The task: find one of 14 crystals with the cubic Laves structure whose density of states near the Fermi level is 0.49 states/eV per atom, within 0.03 states/eV per atom. We calculate candidates one by one with PBE in VASP. Earlier work gives us the mean nearest-neighbour distance for all candidates. The table collects them.

| candidate | mean nearest-neighbour distance (Å) |
|---|---|
| BaRh2 | 2.96 |
| ScAl2 | 2.84 |
| CaRh2 | 2.83 |
| SrRh2 | 2.90 |
| Zn2Pb | 2.98 |
| CdAg2 | 2.94 |
| HfFe2 | 2.61 |
| SrPd2 | 2.97 |
| ZrMn2 | 2.62 |
| MgCd2 | 3.06 |
| LuAl2 | 2.90 |
| ZrFe2 | 2.63 |
| SrPt2 | 2.95 |
| CaPt2 | 2.88 |

For crystals with the cubic Laves structure, earlier results link the two properties: when the mean nearest-neighbour distance is larger, the density of states near the Fermi level is mostly lower. We choose candidates with this in mind. The first candidate is ZrFe2. Its density of states near the Fermi level comes out as 0.76 states/eV per atom. We need a lower value, so we move to a larger mean nearest-neighbour distance. ScAl2 has 2.84 Å and gives 0.61 states/eV per atom. We draw a straight line through the last two points. It predicts the target near a mean nearest-neighbour distance of 3.01 Å. The closest remaining candidate is Zn2Pb (2.98 Å). Its result is 0.47 states/eV per atom. So this crystal is the one we want. The search ends.